## Finding the pressure that gives YTaO4 (P2/c) a chosen effective hole mass

Target: an effective hole mass of 1.893 mₑ for YTaO4 (P2/c), within 0.008 mₑ. The setting to vary is the pressure. All runs use BLYP in SIESTA 5.4.2. The search is limited to 0, 2.5, 5 and 7.5 GPa. Runs cannot be made at any other setting.

The first run is at 5 GPa. It gives 1.918 mₑ. That is too high. The direction is not yet known. A second run goes at 2.5 GPa. It gives 1.971 mₑ. The change made things worse. A run on the opposite side, at 7.5 GPa, gives 1.880 mₑ. The target, 1.893 mₑ, sits between two neighbouring settings. These are 5 GPa and 7.5 GPa. Each result is outside the tolerance. 7.5 GPa gives the nearer value, 1.880 mₑ. Interpolating between them gives roughly 6.6 GPa.